Searching crystals of space group R3m for a target band gap

Which of 11 crystals of space group R3m has a band gap of 0.175 eV, within 0.040 eV? To find out, I calculated the band gap with PBEsol+D3(BJ) in VASP for one candidate after another.

Each candidate's formation energy is known from earlier calculations and is given in the following table.

| candidate | formation energy (eV/atom) |
|---|---|
| NaHS | −0.79 |
| Zn2In2S5 | −0.70 |
| AlCuSe2 | −0.45 |
| AlAgSe2 | −0.34 |
| In2AsP | −0.13 |
| In2SeS | −0.50 |
| LiAlSe2 | −0.90 |
| ZnCdAsCl | −0.20 |
| Al2TeSe | −0.38 |
| In2TeSe | −0.30 |
| ZnCdAsBr | −0.21 |

For crystals of space group R3m, the earlier data suggest a pattern: the formation energy and the band gap mostly move in opposite directions. So when I needed a smaller band gap, I looked at candidates with a higher formation energy.

The search began with Al2TeSe, which gave a band gap of 0.695 eV.

The result was above the target, so the next run was ZnCdAsBr, with its higher formation energy of −0.21 eV/atom. It gave 0.000 eV.

To bring the value up, I turned to a crystal with a lower formation energy. That was In2TeSe, at −0.30 eV/atom, which gave 0.200 eV.

That matches the target of 0.175 eV within the tolerance, which makes this crystal the one sought. The search took three runs.